Which biaxial strain in the (001) plane gives Ge3SnPb2 (I-4m2) a mean nearest-neighbour distance of 2.7409 Å, to within 0.0010 Å? We find out by calculating with PBE in VASP 6.6.1. Here the calculations cover -0.75, 0, +0.75 and +1.5 % and no other settings.

We begin with 0 %, which gives 2.7469 Å.
Right now we are too high. Here the physics helps: stretching a crystal usually moves its atoms apart. That points us to -0.75 %, which gives 2.7402 Å.
We are within the tolerance now, so we can stop. In total it takes two runs.
If we interpolate between the runs, we hit exactly 2.7409 Å at about -0.672 %.